### The mean nearest-neighbour distance of crystals that contain phosphorus and the choice of a candidate

Which of 11 crystals that contain phosphorus has a mean nearest-neighbour distance of 2.2142 Å, within 0.0200 Å? The mean nearest-neighbour distance is calculated with LDA in CP2K 2026.2, one candidate at a time. Known values of the mean atomic mass for the candidates are as follows.

| candidate | structure | mean atomic mass (u) |
|---|---|---|
| In3P2N | P3m1 | 70 |
| Al5InP3N3 | Cm | 32 |
| AlGa2In2As3P2 | Cm | 68 |
| Al2In2SbAsP2 | Pmm2 | 68 |
| AlGa2InAs2P2 | Pm | 62 |
| Zn3P2 | Pn-3m | 52 |
| Ni3P3TeCl3 | R3 | 50 |
| Y2MgP2Br2 | R3m | 61 |
| Al6GaBP8 | P1 | 31 |
| BP | P6_3/mmc | 21 |
| AlInBiP | R3m | 95 |

Among crystals that contain phosphorus, a higher mean atomic mass has in earlier results mostly gone with a larger mean nearest-neighbour distance. The search makes use of this.

The first candidate is Al5InP3N3, whose mean nearest-neighbour distance comes out as 2.0596 Å.

This is too low, so a crystal with a higher mean atomic mass is taken next: Ni3P3TeCl3, whose mean atomic mass is 50 u. It gives 2.2220 Å.

This matches the target of 2.2142 Å within the tolerance, so the search is complete.